### Dependence of the mean nearest-neighbour distance of SrTiO3 (I4/mcm) on the biaxial strain in the (001) plane

Calculations with LDA, performed in SIESTA, are used to find the biaxial strain in the (001) plane at which SrTiO3 (I4/mcm) has a mean nearest-neighbour distance of 2.059 Å, allowing a deviation of 0.002 Å. Calculations are available only at the settings -3, -2, -1 and 0 %.

The initial run is made at 0 % and gives 2.072 Å.

The value so far is too high. Since stretching a crystal usually moves its atoms apart, the next run used -2 %, which gave 2.048 Å.

The last two results, joined by a straight line, point to about -1.1 %. Since the nearest available setting is -1 %, the next run is made there. It gives 2.059 Å.

Since this value is within the tolerance of the target value, no further runs are needed.